## Which of the films that contain tungsten has the wanted density of states near the Fermi level

Among 14 films that contain tungsten, one with a density of states near the Fermi level of 0.599 states/eV per atom is wanted. Results within 0.020 states/eV per atom count as a match. The density of states near the Fermi level comes from PBE calculations in the unnamed plane-wave code, done for one candidate after another.

For each candidate, the mean nearest-neighbour distance is already known from earlier work. The table shows these values.

| candidate | crystal structure | film | mean nearest-neighbour distance (Å) |
|---|---|---|---|
| W2MoSi4Ge2(010) | Imm2 | 14.7 Å | 2.597 |
| TiCu2W(001) | – | 12 Å, W at the surface | 2.602 |
| TaW2MoN4(11-20) | P3m1 | 7.2 Å | 2.108 |
| Ti3WCN(010) | Imm2 | 6.4 Å | 2.046 |
| HfWN2(11-20) | P-6m2 | 5.9 Å | 2.097 |
| TiW2(010) | Cmmm | 13.5 Å | 2.696 |
| Ti3WC4(11-20) | R-3m | 4.6 Å | 2.097 |
| Hf2W10Si15Ge3(010) | – | 12 Å, Hf at the surface | 2.569 |
| TaWMo(10-10) | – | 8 Å, Mo at the surface | 2.611 |
| WMoN(110) | P2/m | 7.4 Å | 2.100 |
| Pt3W(100) | I4/mmm | 7.8 Å | 2.649 |
| La2ScWTe2(100) | – | 9 Å, W at the surface | 2.852 |
| RuW2Mo4(001) | – | 10 Å, Ru at the surface | 2.625 |
| HfNbW2C3(11-20) | R3m | 7.9 Å | 2.091 |

Among films that contain tungsten, a larger mean nearest-neighbour distance mostly goes with a higher density of states near the Fermi level. This is known from earlier results. It helps us choose the next candidate.

The first candidate is RuW2Mo4(001). Its density of states near the Fermi level comes out as 0.916 states/eV per atom. Since the value is too high, the search moves to a smaller mean nearest-neighbour distance. The next candidate is HfNbW2C3(11-20), with 2.091 Å. It gives 0.527 states/eV per atom. A straight line through the last two results puts the target at a mean nearest-neighbour distance of about 2.190 Å. Of the remaining candidates, TaW2MoN4(11-20) comes nearest, with 2.108 Å. It gives 0.600 states/eV per atom. The target of 0.599 states/eV per atom is met within the tolerance. The search over crystals took three runs.